The aim is to find, among 10 crystals that contain oxygen, one with a density of 7.71 g/cm³ within 0.10 g/cm³. Candidates are calculated one after the other with PBE in CP2K.

Each candidate's mean atomic mass is known beforehand and is given here.

| candidate | structure | mean atomic mass (u) |
|---|---|---|
| SrTiNbSnO6 | F-43m | 44.3 |
| BaSrWMoO6 | P4/mmm | 60.1 |
| Ba2TiMoO6 | P4/mmm | 51.4 |
| TaBiO4 | I4_1/amd | 75.7 |
| TiSnO4 | Cmmm | 38.4 |
| ZrSn3O8 | P2 | 47.9 |
| TiGeN2O | Cc | 32.9 |
| NaLiCo2O4 | R-3m | 26.5 |
| Na2HfMoO6 | R3 | 41.6 |
| HfSiGe2O8 | Pmmm | 40.0 |

For crystals that contain oxygen, earlier results indicate that the density is mostly higher where the mean atomic mass is higher. The choice of candidates follows this.

For the first candidate, SrTiNbSnO6, the density comes out as 5.67 g/cm³.

This lies below the target. With its higher mean atomic mass of 60.1 u, BaSrWMoO6 is calculated next and gives 7.54 g/cm³.

Below the target, the search moves to a higher mean atomic mass and takes TaBiO4 (75.7 u). This gives 7.74 g/cm³.

This result lies within the tolerance, so this crystal is the one looked for.